## Locating the strain along [100] under uniaxial stress at which SiGeO4 (Cmmm) attains a required band gap

The aim here is to find the strain along [100] under uniaxial stress for which SiGeO4 (Cmmm) has a band gap of 5.83 eV, to within 0.01 eV. Calculations were carried out with GPAW 26.7.0 at the PBE0@PBE level. All calculations used structures that had been relaxed beforehand with PBEsol. Runs are available at -1.5, -0.75, 0, +0.75 and +1.5 % and at no other settings.

A calculation at -1.5 % gives a value of 5.89 eV. Since the first run was made at an extreme setting and the value obtained was too high, the remaining settings all lie on one side. Of these, 0 % is the next, and it gives 5.80 eV. A linear estimate based on the last two points places the target near -0.50 %. We therefore ran at -0.75 %, the closest setting available, and obtained 5.85 eV. Although the target of 5.83 eV is bracketed by the results for the adjacent settings -0.75 % and 0 %, both lie outside the tolerance. Of the two, -0.75 % gives the closer value, 5.85 eV. Linear interpolation suggests that the target would be reached at roughly -0.45 %.